# Searching crystals of space group R-3m that contain phosphorus for a target volume per atom

Among 12 crystals of space group R-3m that contain phosphorus, one with a volume per atom of 16.01 Å³, within 0.60 Å³, was searched for by calculating candidates one by one with PBE in VASP 6.6.1.

Already known for all candidates, the mean atomic mass is shown below.

| candidate | mean atomic mass (u) |
|---|---|
| GaP2 | 43.89 |
| As3P2 | 57.34 |
| Li3SiP2 | 18.48 |
| BiP2 | 90.31 |
| Li3P2 | 16.55 |
| Na2P3 | 27.78 |
| B2P | 17.53 |
| In3P | 93.86 |
| BeB3P2 | 17.23 |
| B2P3 | 22.91 |
| InP2 | 58.92 |
| AlP2 | 29.64 |

Among crystals of space group R-3m that contain phosphorus, a higher mean atomic mass has mostly gone with a larger volume per atom in earlier results. The search was guided by this relation. We began with B2P3, whose volume per atom comes out as 12.85 Å³. Being too low, the value calls for a higher mean atomic mass. For AlP2, with 29.64 u, the result is 16.00 Å³. This value for AlP2, 16.00 Å³, meets the target, completing the search.